Searching among crystals of space group P4/mmm for a crystal with a chosen Debye temperature

This search looks among 14 crystals of space group P4/mmm for a Debye temperature of 537.89 K within 20.00 K. Each candidate is calculated in turn with PBEsol in the unnamed plane-wave code.

Each candidate's volume per atom, taken from earlier calculations, appears in the following table.

\begin{tabular}{lr}
\hline
candidate & volume per atom (Å³) \\
\hline
InMo3 & 16.6 \\
AlGaRu2 & 13.3 \\
KSrTi2O6 & 11.9 \\
Ge2SnPbSe4 & 24.7 \\
TaVW2 & 15.4 \\
AlCu2Mo & 12.9 \\
Ba2TiRuO6 & 12.5 \\
YAlN2 & 11.9 \\
ZrVSiC & 13.7 \\
Zr4AgAu & 20.5 \\
Zn2In2Se3S & 20.7 \\
NiAgIr2 & 13.8 \\
Zr2TiTaN4 & 10.9 \\
NbVMo2 & 15.2 \\
\hline
\end{tabular}

For crystals of space group P4/mmm, earlier results indicate that Debye temperature mostly falls where volume per atom is larger. The search uses this to pick candidates.

A first calculation on YAlN2 yields 759.32 K. Since the result is above the target, TaVW2 is chosen next for its larger volume per atom of 15.4 Å³. Its result is 305.35 K. Next, ZrVSiC is chosen, since its volume per atom of 13.7 Å³ lies nearest to the 13.6 Å³ given by a straight line through the last two results. It gives 556.44 K. This crystal is the one that was looked for, and the search ends here.